Calculations with r2SCAN, performed in GPAW, are used to locate the share of W replaced by Mo at which WTeS (single layer) has a band gap of 1.09 eV, within 0.01 eV. Calculations are available only at the following settings: 0, 25, 50, 75 and 100 %.

The search begins at 50 %, where the result is 1.14 eV. Too high, then, though one run cannot tell which way to adjust. A second run at 75 % produces 1.09 eV. This meets the target within the tolerance, and two runs were needed in all.